The question is which of 8 crystals that contain iridium reaches a density of states near the Fermi level of 0.49 states/eV per atom, with a tolerance of 0.02 states/eV per atom. PBE calculations in CP2K test one candidate at a time. Before these calculations, all structures had been relaxed with PBEsol. The known mean atomic masses of the candidates are listed below.

```
candidate  structure  mean atomic mass (u)
Ir4SiGe        P-6m2                   145
PdIrSi2       P4/mmm                    89
TiAl2Ir        I-4m2                    74
AlCoNiIr        Pmmm                    84
Ir9Mo          P-6m2                   183
IrO2          rutile                    75
TiIr2W        P4/mmm                   154
CuIrW2          Pmm2                   156
```

Earlier results for crystals that contain iridium show that those with a higher mean atomic mass mostly have a higher density of states near the Fermi level, and this guides the choice.

1. The first candidate is CuIrW2, and its density of states near the Fermi level comes out as 0.64 states/eV per atom.
2. Too high, so the search moves to a lower mean atomic mass. Ir4SiGe, at 145 u, gives 0.49 states/eV per atom.

This crystal is the one that was looked for, so the search ends here.